AlAs (zinc blende): mean nearest-neighbour distance against strain along [110] under uniaxial stress

Aim: find the strain along [110] under uniaxial stress at which AlAs (zinc blende) has a mean nearest-neighbour distance of 2.4503 Å, within 0.0010 Å. Method: PET-OMAD-S, run in UPET. Calculations are limited to -3.6, -2.4, -1.2 and 0 %.

First run at 0 %: the result is 2.4591 Å. So far the result is too high. It is known that stretching a crystal usually moves its atoms apart. The search therefore moves to −1.2 %, which gives 2.4503 Å. This is close enough: 2.4503 Å at −1.2 %. Two runs were needed.